Out of 11 crystals that contain aluminium, which one comes to a volume per atom of 19.37 Å³, within 1.00 Å³? We check the candidates one after another with optB88-vdW in CP2K.

What we already know is the mean atomic mass of each crystal:

| candidate | structure | mean atomic mass (u) |
|---|---|---|
| AlN | rock salt | 20.49 |
| AlGaBi2 | P3m1 | 128.67 |
| Al2Cu2SeS3 | C2 | 44.53 |
| AlGa4Sb5 | Imm2 | 91.47 |
| AlB4N5 | R3m | 14.03 |
| Sc2AlAs3 | P-6m2 | 56.94 |
| Al3GaIn2Sb6 | Cm | 92.57 |
| AlN | wurtzite | 20.49 |
| TiAl2 | Cmmm | 33.94 |
| YSc2AlN4 | Pmmm | 32.73 |
| AlBN2 | R3m | 16.45 |

Past results for crystals that contain aluminium point the way, since a higher mean atomic mass in these crystals has mostly come with a larger volume per atom.

1. We start with AlGaBi2, which comes out at 33.71 Å³.
2. The value lies above the target. A crystal with a lower mean atomic mass should help, so AlGa4Sb5 (91.47 u) is next, giving 30.53 Å³.
3. That is too high, so the next pick has a lower mean atomic mass: Sc2AlAs3, at 56.94 u. It gives 20.62 Å³.
4. On a straight line through the last two results, the target falls at a mean atomic mass of about 52.58 u. So we try Al2Cu2SeS3, the closest one left at 44.53 u, and get 19.64 Å³.

So this is the crystal we set out to find, and it took four runs to get there.